Objective: the strain along [001] under uniaxial stress at which Ga6Sb3As2P (Pm) has a transverse strain of 0.353 %, to within 0.030 %. Method: PET-MAD-S 1.6 as implemented in UPET. Calculations are available only at the following settings: -1.5, -0.75, +0.75 and +1.5 %.

The first setting, -0.75 %, yields 0.168 %. The current value is too low. Since a crystal that is stretched in one direction usually shrinks across it, the next run uses -1.5 % and gives 0.338 %. As this is within tolerance of the target value, no further runs are needed.